Isotopically pure lattice thermal conductivity at 300 K of HfO2 (Pca2_1) as a function of strain along [100] under uniaxial stress

The task: find the strain along [100] under uniaxial stress at which the isotopically pure lattice thermal conductivity at 300 K of HfO2 (Pca2_1) comes to 11.98 W/(m K), within 0.09 W/(m K). The runs use PBEsol in the unnamed code. The choice of settings is fixed. Calculations can be done at -0.5, 0, +0.5 and +1 %, and at no other values.

The first run, at +0.5 %, gives 10.94 W/(m K). Below target. To learn which way to move, a second run is made at 0 %. It gives 11.52 W/(m K). By a straight line through the last two points, the target lies at about −0.40 %. The run at −0.5 %, the nearest setting, gives 12.03 W/(m K). It meets the tolerance. In total the search took three runs.